Which of 12 crystals of space group Pmm2 reaches a volume per atom of 11.386 Å³, within 0.700 Å³? We compute candidates one by one using MACE-MPA-0 in MACE 0.3.16.

The table below gives the mean atomic mass, known in advance, for each candidate.

<table>
<tr><th>candidate</th><th>mean atomic mass (u)</th></tr>
<tr><td>FeCo</td><td>57.4</td></tr>
<tr><td>ZrTi6TaSi8</td><td>49.0</td></tr>
<tr><td>W2SiC</td><td>101.9</td></tr>
<tr><td>NiCu2Ir</td><td>94.5</td></tr>
<tr><td>Si6SnC5</td><td>28.9</td></tr>
<tr><td>SrHgPBr</td><td>99.8</td></tr>
<tr><td>Al2InBSb2As2</td><td>71.6</td></tr>
<tr><td>DyZrHf2</td><td>152.7</td></tr>
<tr><td>RuPC</td><td>48.0</td></tr>
<tr><td>Cu12Sn3Sb</td><td>77.5</td></tr>
<tr><td>RbCd3HgAs3</td><td>106.0</td></tr>
<tr><td>Ti6Al7Co3</td><td>40.8</td></tr>
</table>

Among crystals of space group Pmm2, a higher mean atomic mass mostly goes with a larger volume per atom, according to earlier results. The search uses this to pick candidates. We begin the search at W2SiC, which yields 13.266 Å³. Too high. We pick NiCu2Ir with a lower mean atomic mass of 94.5 u and obtain 12.443 Å³. Above target, so a lower mean atomic mass is next: Cu12Sn3Sb (77.5 u) gives 14.537 Å³. Cu12Sn3Sb breaks the expected trend and moves the value away from the target. We note that the mean atomic mass is not everything and continue. We need a lower value and turn to FeCo, with a lower mean atomic mass of 57.4 u. It returns 11.598 Å³. That matches 11.386 Å³, and the search ends with this crystal after four runs.